A screen of crystals that contain sulfur for a given minimum direct gap

The task is to find a crystal with a minimum direct gap of 5.529 eV, within 0.100 eV. There are 12 crystals that contain sulfur to choose from. We calculate them one by one with GLLB-SC in GPAW. The atomic positions and cells had been relaxed with PBE before these runs.

Each candidate's mean atomic mass is known in advance. It is listed below.

| candidate | structure | mean atomic mass (u) |
|---|---|---|
| Zn2SeS | Cm | 60.4 |
| SiS2 | I-42d | 30.7 |
| Cd2SeS | R3m | 84.0 |
| TiTl2As2S6 | P-3 | 72.6 |
| MgHg3SeS3 | Pm | 100.2 |
| YAgS2 | R-3m | 65.2 |
| Pb2TeS | Pm | 143.5 |
| CdPbS2 | P3m1 | 95.9 |
| ZnHgSeS | R3m | 94.3 |
| ZnPbSeS | P3m1 | 95.9 |
| TlPt2S3 | P-3m1 | 115.1 |
| Hf2H4SeS | P4/mmm | 59.0 |

The mean atomic mass helps us here. In earlier results for crystals that contain sulfur, crystals with a higher mean atomic mass mostly had a smaller minimum direct gap.

We start with Cd2SeS. The result is 1.547 eV. This lies below the target. So we move to a lower mean atomic mass. SiS2 has 30.7 u and gives 5.581 eV. This crystal meets the target of 5.529 eV. The search ends after two runs.